Finding the strain along [111] under uniaxial stress at which SiO2 (Fd-3m) reaches a target mean nearest-neighbour distance

This section seeks the strain along [111] under uniaxial stress that brings the mean nearest-neighbour distance of SiO2 (Fd-3m) to 1.6025 Å, within 0.0007 Å. The calculations are done with LDA in SIESTA. Within this work, runs are possible at -2.4, -1.2, 0, +1.2 and +2.4 % and at no other settings.

Starting at 0 %, the calculation gives 1.6065 Å. It is known that stretching a crystal usually moves its atoms apart. With the present value too high, the next run therefore uses -1.2 %, which yields 1.6021 Å. Here the tolerance is met, and the search stops after two runs in total. By interpolation between the runs, the exact value of 1.6025 Å corresponds to about -1.09 %.